Question: which pressure gives Cs2LiSbI6 (Fm-3m) a band gap of 2.07 eV, to within 0.01 eV? Runs with the unnamed plane-wave code at the HSE06 level settle it. These calculations use structures relaxed with PBEsol. The possible settings are 0, 1.5, 3 and 6 GPa, and no others.

First result: 2.23 eV, at 0 GPa. With the first run at an extreme setting and its value too high, the search can only continue to one side. 3 GPa gives 2.07 eV. This lies close enough to the target of 2.07 eV, and the search is complete after two runs.